You wanted to know which of the 8 crystals of three elements has a minimum direct gap of 3.2 eV, within 0.1 eV. Since the minimum direct gap has to be calculated for one candidate at a time, I ran them one after another with PBE in GPAW with local orbitals.

The mean atomic mass was known beforehand for all candidates, and I have listed it in the table below.

| candidate | structure | mean atomic mass (u) |
|---|---|---|
| ZrSiO4 | I4_1/a | 30.6 |
| SiGeO4 | P2_1 | 27.5 |
| CaMg2Bi2 | P-3m1 | 101.3 |
| Y2TiO5 | Cmcm | 38.2 |
| HfWO5 | Pmn2_1 | 63.2 |
| Mg2TeS | P4/mmm | 52.1 |
| SnPb2Te4 | Ama2 | 149.1 |
| MgSnO2 | Ama2 | 43.8 |

Since earlier results for crystals of three elements show that a higher mean atomic mass mostly comes with a smaller minimum direct gap, I let this guide the choice. My first choice was SnPb2Te4, and its minimum direct gap turned out to be 0.6 eV. The value fell short, so I went on to HfWO5, whose mean atomic mass of 63.2 u is lower. It came out at 0.8 eV. This was too low, which called for a lower mean atomic mass. I chose SiGeO4 at 27.5 u, and the result was 4.0 eV. The last two results, joined by a straight line, point to a mean atomic mass of about 36.4 u. Among the remaining crystals Y2TiO5 is closest, with 38.2 u, and it gave 3.2 eV. That matches 3.2 eV, so this crystal is the one the search was after.